We ask at which pressure the volume per atom of Zn (hcp) reaches 13.116 Å³ within 0.070 Å³, and answer this with PBEsol calculations in Quantum ESPRESSO. We compute this quantity only at 0, 4, 8 and 12 GPa.

At 4 GPa, the calculation yields 13.577 Å³. With the current value too high, we turn to 12 GPa, because pressure lowers the volume per atom. This run yields 12.750 Å³. Drawing a straight line through the two latest results places the target at about 8.5 GPa. At the nearest setting, 8 GPa, we find 13.119 Å³. This run satisfies the tolerance and completes the search.

For reference, the table below gives each run in chronological order.

| pressure (GPa) | volume per atom (Å³) |
|---|---|
| 4 | 13.577 |
| 12 | 12.750 |
| 8 | 13.119 |